The target is a defect formation energy of 4.130 eV, within 0.400 eV, among 9 germanium vacancies. Calculations with r2SCAN in the unnamed code were done for one candidate at a time.

Earlier calculations give the outward shift of the neighbours for every candidate, as shown in the following table.

```
candidate   crystal structure                                      defect  mean outward shift of neighbours (Å)
Si4Ge5Sn                I-4m2  Ge vacancy (site 1 of 3), cell of 29 atoms                                -0.638
Hf3Ge2                 P4/mbm                Ge vacancy, cell of 39 atoms                                -0.012
Ge2SnN4                P2_1/m  Ge vacancy (site 1 of 2), cell of 27 atoms                                 0.072
Si4Ge3Sn                 P3m1  Ge vacancy (site 2 of 3), cell of 31 atoms                                -0.092
Ti2Pt2SiGe                R3m                Ge vacancy, cell of 23 atoms                                 0.036
GePb3C2                  P3m1                Ge vacancy, cell of 23 atoms                                -0.344
Si2Ge3SnN8                 Pm  Ge vacancy (site 3 of 3), cell of 27 atoms                                 0.049
ZrHfGe2O8                 I-4  Ge vacancy (site 1 of 2), cell of 23 atoms                                 0.132
In2Ge2O7                Fd-3m                Ge vacancy, cell of 43 atoms                                 0.193
```

For germanium vacancies, earlier results suggest that a larger outward shift of the neighbours usually goes with a higher defect formation energy. This trend helped to decide which candidate to try next.

1. The search started with the Ge vacancy in Hf3Ge2, giving a defect formation energy of 3.436 eV.
2. The value is below the target, so the next candidate has a larger outward shift of the neighbours. This is the Ge vacancy in Ti2Pt2SiGe (0.036 Å), which gives 3.916 eV.

This lies close enough to the target of 4.130 eV, so the search ended with this crystal after two runs.